Finding the pressure that gives Te (Pm-3m) a target lattice parameter a

Task: find the pressure at which the lattice parameter a of Te (Pm-3m) reaches 3.10 Å, within 0.01 Å. Each run calculates the lattice parameter a with LDA in CP2K 2026.2. The available settings are 0, 1, 2 and 4 GPa. Runs at other settings are not possible.

At 2 GPa, the first calculation gives 3.12 Å. With the value too high, the search moves toward 4 GPa because pressure usually shortens the lattice parameters. That run gives 3.10 Å. The tolerance is met, which completes the search after two runs.